At what uniaxial strain along z does the volume per atom of BaAg2GeS4 (I-42m) reach 23.30 Å³, within 0.03 Å³? Calculations with PBEsol in the unnamed code answer this. The choice of setting is limited to 0, +0.75, +1.5, +2.25 and +3 %.

A first calculation at 0 % gives 22.76 Å³. So far the result is too low. We know that stretching a crystal usually gives it more volume. That points to +0.75 %, which gives 22.94 Å³.

A linear estimate from the last two points gives about +2.25 %. We run the closest available setting, +2.25 %, and get 23.28 Å³. That is within the tolerance, so no further run is needed. Total: three runs.